This section searches 15 crystals of space group R3c for one with a minimum direct gap of 0.531 eV, within 0.100 eV, calculating one candidate at a time with PBE in the unnamed code. Known values of mean nearest-neighbour distance, from earlier calculations, are collected in the table below for all candidates.

| candidate | mean nearest-neighbour distance (Å) |
|---|---|
| LiNbS3 | 2.36 |
| KTaS3 | 2.48 |
| NaNbS3 | 2.40 |
| LiSbS3 | 2.51 |
| TaAgS3 | 2.36 |
| LiNbO3 | 1.92 |
| BiFeO3 | 2.02 |
| AlInO3 | 1.95 |
| ScBiO3 | 2.11 |
| LiTaS3 | 2.38 |
| NaTaS3 | 2.41 |
| ZnSnO3 | 2.03 |
| Ag3AsSe3 | 2.50 |
| AlGaO3 | 1.90 |
| NaNbO3 | 2.00 |

In earlier results for crystals of space group R3c, those with a larger mean nearest-neighbour distance were mostly the ones with a smaller minimum direct gap. This is used to pick the next candidate. The first candidate is AlInO3, with a minimum direct gap of 2.308 eV. Too high. Moving to a larger mean nearest-neighbour distance, the next choice is LiNbS3 (2.36 Å), which yields 1.003 eV. From a linear estimate through the last two results, the target lies near a mean nearest-neighbour distance of 2.51 Å. The closest remaining candidate is LiSbS3, at 2.51 Å, which gives 0.575 eV. With this crystal found, the search is complete after three runs.